Among 17 sodium-doped crystals, a crystal with a change in volume per atom of 2.9 % (tolerance 0.2 %) was sought. Each candidate was calculated in turn with PET-OMat-S in UPET. Previously calculated distances to the site's neighbours of the candidates are listed below.

```
candidate,crystal structure,defect,mean distance to neighbours (Å)
Li3PO4,Pmn2_1,"Na-doped, cell of 32 atoms",2.2591
MgAl2O4,spinel,"Na-doped, cell of 28 atoms",2.1015
BaSi2,Pnma,"Na-doped, cell of 24 atoms",2.9694
Rb2Hf2O5,P4/mmm,"Na-doped, cell of 36 atoms",3.1934
FeNi3,Cu3Au type,"Na-doped, cell of 32 atoms",2.5825
Pb6Te5Se,P-3m1,"Na-doped, cell of 36 atoms",3.2434
MgSiN2,Pna2_1,"Na-doped, cell of 32 atoms",2.2869
SrGe2PbO6,P4/mmm,"Na-doped, cell of 40 atoms",2.7417
Ge,diamond,"Na-doped, cell of 32 atoms",2.7303
TaNO,C2/m,"Na-doped, cell of 48 atoms",2.5585
Sr2LaFeO6,R-3,"Na-doped, cell of 30 atoms",2.5647
SrTi2PbO6,P4mm,"Na-doped, cell of 40 atoms",2.8784
Mg3CdF8,Cmcm,"Na-doped, cell of 24 atoms",2.2452
CaCd2P2,P-3m1,"Na-doped, cell of 30 atoms",3.0497
K2LiAgS2,P-4m2,"Na-doped, cell of 24 atoms",3.1484
HfTi3C3N,R3m,"Na-doped, cell of 32 atoms",2.3264
GaAs,zinc blende,"Na-doped, cell of 32 atoms",2.6883
```

For sodium-doped crystals, earlier results indicated that the change in volume per atom was mostly smaller where the distance to the site's neighbours was larger. The search made use of this.

Run one was done for Na-doped FeNi3 and gave 1.8 %.

Too low. The next candidate, Na-doped HfTi3C3N, had a smaller distance to the site's neighbours (2.3264 Å) and gave −0.3 %.

Against expectation from the distance to the site's neighbours, the result for Na-doped HfTi3C3N moved away from the target. The search was continued. Since the value fell short of the target, Na-doped Mg3CdF8 was chosen for its smaller distance to the site's neighbours of 2.2452 Å. The result was 3.5 %.

By linear estimate, the target corresponded to a distance to the site's neighbours of about 2.2580 Å. Na-doped Li3PO4 was the closest remaining match at 2.2591 Å and gave 2.9 %.

This crystal matched the requirement, and the search ended after four runs.